Question: which of 14 crystals that contain chromium reaches a density of 8.1 g/cm³, within 0.2 g/cm³? I answer it one calculation at a time, with SevenNet-l3i5 in SevenNet. Each candidate with its known mean atomic mass:

| candidate | structure | mean atomic mass (u) |
|---|---|---|
| CrF3 | R-3c | 27.2 |
| MnCrSb2 | P-3m1 | 87.6 |
| CrC | WC type | 32.0 |
| Cr2SiO4 | Fddd | 28.0 |
| Cr6PdRuN2 | P4/mmm | 54.7 |
| MgCrO4 | Cmcm | 23.4 |
| CrTe | NiAs type | 89.8 |
| Cr3NiSb4 | P-3m1 | 87.7 |
| BaSrCrBiSe6 | F-43m | 96.0 |
| CrInFeCu | P4mm | 71.6 |
| CrCoNi2B4 | Pm | 33.9 |
| MnCr2Sb3 | P-3m1 | 87.4 |
| Ti3CrC2N2 | Cmmm | 31.0 |
| Cr2FeS4 | spinel | 41.2 |

Among crystals that contain chromium, a higher mean atomic mass has mostly gone with a higher density in earlier results. This guides my choice. I start with CrCoNi2B4. Its density comes out at 6.9 g/cm³. Below target. The next choice is Cr6PdRuN2, with a higher mean atomic mass of 54.7 u, giving 8.0 g/cm³. So this is the one, and I stop here.